The goal is to find, among 13 crystals of space group Cm, a crystal whose minimum direct gap is 1.5 eV to within 0.1 eV. The minimum direct gap was computed with PBEsol in Quantum ESPRESSO, candidate by candidate. Earlier calculations give the following formation energy for the candidates:

```
candidate,formation energy (eV/atom)
ZnCd3Te4,-0.357
Al5In2Sb5P2,-0.172
KYHg2Cl8,-1.365
NaLaZr2O6,-3.221
Al4As3P,-0.463
Zn5PbSe4S2,-0.592
Sc2AlInN4,-1.256
Al5GaSb2P4,-0.350
AlGaIn2S5O,-0.856
Na3TaNb2O9,-2.602
Y2Sc3AlN6,-1.773
TaVO5,-2.589
Al4B2As5P,-0.158
```

For crystals of space group Cm, earlier results suggest that those with a higher formation energy mostly have a smaller minimum direct gap. That helps narrow down which candidate to try. First up: KYHg2Cl8, with a minimum direct gap of 2.1 eV. That's above the target. Next is AlGaIn2S5O, whose formation energy is higher at -0.856 eV/atom, and it gives 0.7 eV. The linear estimate from the last two results is a formation energy of about -1.147 eV/atom. Sc2AlInN4 comes closest among those left, with -1.256 eV/atom, and gives 1.5 eV. This crystal fits 1.5 eV, which means the search is over after three runs.